The task is to find, among 10 crystals that contain titanium, a crystal whose maximum zone-centre phonon frequency without LO shift is 864 cm⁻¹ within 30 cm⁻¹. The calculations use SevenNet-l3i5 in SevenNet. They are done one candidate at a time. The table gives the known mean atomic mass of each candidate:

```
candidate           mean atomic mass (u)
TiNiMo2Ge8 (Pm)                    73.29
Hf3TiS8 (P-4m2)                    69.98
Lu2TiAlO6 (Fm-3m)                  52.08
Sr2TiPbO6 (I4/m)                   52.63
LaTi2BiO6 (Cm)                     53.96
ZrTi3Se8 (C222)                    72.22
ZrTi2MoO8 (C222)                   34.24
CaTiPbBiO6 (F-43m)                 60.01
TiCu (R-3m)                        55.71
TiGe2SnO6 (Pmm2)                   40.78
```

Among crystals that contain titanium, a higher mean atomic mass mostly goes with a lower maximum zone-centre phonon frequency without LO shift. Earlier results show this. It guides which candidate to try next.

The search begins with LaTi2BiO6, which gives 603 cm⁻¹. The last result is too low. So the next candidate has a lower mean atomic mass: TiGe2SnO6, at 40.78 u. It gives 877 cm⁻¹. The target was 864 cm⁻¹. This crystal meets it, so the search stops here.